Target: a density of 8.26 g/cm³ (tolerance 0.01 g/cm³) for TaWMo2Se8 (P-6m2), to be reached by adjusting the biaxial strain in the (11-20) plane. Method PBE+D3(BJ), code VASP 6.6.1. The available settings are -1.5, -1, -0.5 and 0 %, and runs at any other setting are not possible.

Starting at 0 % gives 8.16 g/cm³. Because stretching a crystal usually lowers its density, a value that is too low calls for a move toward −0.5 %. That run gives 8.23 g/cm³. The change was in the right direction but too small. A run further on, at −1 %, yields 8.30 g/cm³. Between the neighbouring settings −1 % and −0.5 % the result passes through 8.26 g/cm³, yet neither is within tolerance. The nearer of the two is −0.5 %, giving 8.23 g/cm³. The linear estimate for the target is about −0.71 %.